# Screening crystals that contain potassium for a given transverse speed of sound

Target: transverse speed of sound = 5.016 km/s ± 0.100 km/s. Candidates: 8 crystals that contain potassium. Method: MACE-MPA-0 in MACE 0.3.16, one candidate per run.

The mean atomic mass of each candidate is already known and is listed below.

```
candidate             mean atomic mass (u)
K2NbSbO6 (Fm-3m)                      38.9
KBa3Ru2O9 (P6_3/mmc)                  53.1
K4ZnCd3O6 (P1)                        46.8
KHf2AlO6 (Amm2)                       51.9
K2NbVO6 (Fm-3m)                       31.8
KLi2Ta2Nb2AgO12 (R3)                  45.0
KCa4AsO3 (P-6m2)                      35.8
KNaSb2O6 (R3)                         40.2
```

Earlier results for crystals that contain potassium show that those with a higher mean atomic mass mostly have a lower transverse speed of sound. This guides the choice of the next candidate. The first candidate is KBa3Ru2O9, with a transverse speed of sound of 2.444 km/s. Too low. Next: KCa4AsO3, with a lower mean atomic mass (35.8 u). Result: 2.546 km/s. Since the value lies below the target, K2NbVO6 is chosen for its lower mean atomic mass of 31.8 u. It yields 4.966 km/s. The tolerance is met, and this crystal is the one looked for. The search took three runs.